I looked for a crystal with a mean nearest-neighbour distance of 2.076 Å, within 0.020 Å, among 11 crystals of space group C222, working through them one at a time with SevenNet-l3i5+D3(BJ) in SevenNet. I started from the known mean atomic mass of each candidate, listed in the table below.

```
candidate	mean atomic mass (u)
Y3AlGa4N8	43
Y3AlGa2In2N8	48
Zn2BeF6	28
ZrGe3O8	36
TiSi2O6	22
ZrHfTiSnO8	47
MgZnHgTe3	112
ZrSi3O8	25
Y3AlGa3InN8	46
Si2GeO6	25
Ti2GeO6	29
```

Earlier results for crystals of space group C222 show that those with a higher mean atomic mass mostly have a larger mean nearest-neighbour distance, and I used this to guide the choice.

The first candidate was Ti2GeO6, with a mean nearest-neighbour distance of 1.778 Å. That is too low, so next I took a crystal with a higher mean atomic mass: Y3AlGa2In2N8, whose mean atomic mass is 48 u. It gave 2.165 Å. The last two results, joined by a straight line, point to a mean atomic mass of about 44 u. Among the remaining crystals Y3AlGa4N8 is closest, with 43 u, and it gave 2.055 Å. The value fell short, so I went on to Y3AlGa3InN8, whose mean atomic mass of 46 u is higher. It came out at 2.077 Å. That makes this crystal the one being looked for, and the search stops here.